This search determines the biaxial strain in the (001) plane that brings the density of Sn4PbSe5 (I4/mmm) to 6.332 g/cm³, within 0.020 g/cm³. Calculations use PET-MAD-S 1.6 and are performed in UPET. Runs are available only at the following settings: -1.6, -0.8, 0, +0.8 and +1.6 %.

Starting at 0 %, the result is 6.417 g/cm³. The current result is too high. It is known that stretching a crystal usually lowers its density. Accordingly, +1.6 % is chosen next. Result: 6.243 g/cm³.

A straight line through the two most recent results crosses the target at approximately +0.78 %. Calculated at +0.8 %: 6.329 g/cm³. The tolerance is met. No further runs are made.